Calculations with PBEsol in Quantum ESPRESSO 7.5 are used to identify which of 9 crystals of space group P6_3 reaches a minimum direct gap of 3.084 eV, within 0.100 eV, by taking the candidates one at a time. For each candidate, the mean atomic mass is known in advance, as shown in the following table.

| candidate | mean atomic mass (u) |
|---|---|
| SiGeO4 | 27.45 |
| SiCO4 | 17.35 |
| AgIO3 | 56.55 |
| LiNbO3 | 29.57 |
| CuIO3 | 47.69 |
| KAlSiO4 | 22.59 |
| Y3AlCdS7 | 52.54 |
| YH3O3 | 19.99 |
| SnSiO4 | 35.13 |

In earlier results for crystals of space group P6_3, a higher mean atomic mass has mostly been accompanied by a smaller minimum direct gap. We use this trend to decide which of the candidates to examine.

The first candidate is CuIO3, and its minimum direct gap comes out as 1.316 eV. That result is too low, so a crystal with a lower mean atomic mass comes next: LiNbO3, whose mean atomic mass is 29.57 u. It gives 3.254 eV. Since the value lies above the target, we turn to a crystal with a higher mean atomic mass, namely SnSiO4 with 35.13 u, and obtain 3.141 eV. This is within the tolerance around the target of 3.084 eV, so the crystal sought has been found.